Mean nearest-neighbour distance of Li2NbBiO6 (P4/m) as a function of pressure

The runs below seek the pressure at which Li2NbBiO6 (P4/m) has a mean nearest-neighbour distance of 2.102 Å, within 0.003 Å. All of them were carried out with SevenNet-0 in SevenNet. The settings available for runs are 0, 4, 8 and 16 GPa, and each run uses exactly one of them.

At 16 GPa, the starting point, the calculation yields 2.046 Å. The result up to here was too low. Given that pressure usually brings the atoms closer together, the appropriate next setting was 4 GPa, and it gave 2.085 Å.

From a straight line through the previous two points, the target should lie at about −1.2 GPa. The run at 0 GPa, the closest setting available, returns 2.102 Å. That result lies close enough to the target of 2.102 Å, and no further runs were needed.